# Finding the biaxial strain in the (100) plane that gives YNbO4 (P2_1) a chosen minimum direct gap

To find the biaxial strain in the (100) plane at which YNbO4 (P2_1) has a minimum direct gap of 2.57 eV within 0.02 eV, runs at several settings are calculated with PBEsol in ABINIT. Calculations are available only at -2.4, -1.6, -0.8 and 0 %.

A first run at 0 % yields 2.89 eV. The search began at the end of the range of settings, where the result came out too high. This leaves settings on one side only. With -1.6 % the calculation gives 2.70 eV. On a straight line through the last two runs, the target falls at roughly -2.69 %. The next run is therefore at -2.4 %, which gives 2.57 eV. The target is reached within the tolerance, and the search finishes here.